The goal is a mean nearest-neighbour distance of 2.425 Å for PtWS4 (P-6m2), within 0.001 Å. The setting varied is the biaxial strain in the (0001) plane. Calculations use PBE+D3(BJ) in VASP. Calculations are restricted to the settings -2, -1, 0, +1 and +2 %.

Run one uses 0 %. It yields 2.421 Å.

The current value is too low. It is known that stretching a crystal usually moves its atoms apart. The search therefore moves to +1 %, which gives 2.425 Å. The result is close enough to the target. The search finishes after two runs.